A band gap of 4.339 eV, within 0.100 eV, is the target. The 14 candidates are crystals that contain sulfur, and each is calculated individually with r2SCANh in VASP 6.6.1. The structures were not relaxed at the level used here. They were relaxed beforehand with PBE. The candidates and their known mean atomic masses are listed below.

| candidate | structure | mean atomic mass (u) |
|---|---|---|
| SiS2 | I-42d | 30.74 |
| CdHg4S5 | I-4m2 | 107.51 |
| Zn2Cd2SeS3 | Amm2 | 66.34 |
| SiTeS | I2_12_12_1 | 62.58 |
| ZnCd3SeS3 | Amm2 | 72.22 |
| MgCd5Te3S3 | Pm | 88.78 |
| Zn4SeS3 | Amm2 | 54.58 |
| Pb2SeS | R-3m | 131.36 |
| TiP2S6 | Fdd2 | 33.58 |
| ZnHgSeS | P3m1 | 94.25 |
| Y4Sb2S3 | P-43m | 77.26 |
| Zn3CdSeS3 | Amm2 | 60.46 |
| Sc2PbS4 | Pnma | 60.76 |
| MgZnSeS | Pmm2 | 50.18 |

For crystals that contain sulfur, earlier results link mean atomic mass and band gap. Those with a higher mean atomic mass mostly have a smaller band gap. This relation guides the choice. The first calculation is for TiP2S6. It yields a band gap of 2.309 eV. A result that is too low calls for a lower mean atomic mass. The candidate SiS2 has 30.74 u. It yields 4.277 eV. This crystal is therefore the one that was sought.